Number of layers as a control on the minimum direct gap of SnO (P4/nmm)

Calculations with PBE+D3(BJ) in CP2K are used to determine the number of layers at which SnO (P4/nmm) has a minimum direct gap of 3.1 eV, to within 0.1 eV. It should be kept in mind that the calculations were restricted to 1, 2, 3 and 5 layers.

The first run, at 5 layers, gives 1.8 eV.

With the extreme setting already giving too low a value, the search can only proceed in one direction. The next run therefore uses 3 layers, and the value it gives is 2.0 eV.

That moved toward the target without reaching it. Continuing in the same direction to 2 layers gives 2.3 eV.

The last step went in the right direction but not far enough, so the next run goes further, to 1 layer. It gives 3.1 eV.

With the result now inside the tolerance, the search ends. It required four runs in all.

The following table summarizes each of the runs described above, in order of execution.

```
layers,minimum direct gap (eV)
5,1.8
3,2.0
2,2.3
1,3.1
```